Here the biaxial strain in the (001) plane serves as the setting to be tuned. The goal is a volume per atom of 14.09 Å³ for Ti3MoSi4 (Pm), within 0.03 Å³, as calculated with r2SCAN in VASP. The search is restricted to -4.5, -3, -1.5 and 0 %, since runs are possible at these settings alone.

The initial setting is 0 %. It gives 14.51 Å³.

The last result was too high. The correction follows from the fact that stretching a crystal usually gives it more volume. The next run was made at -3 %. This gave 14.09 Å³.

The run at -3 % gives 14.09 Å³, which meets the target. In total, two runs were needed.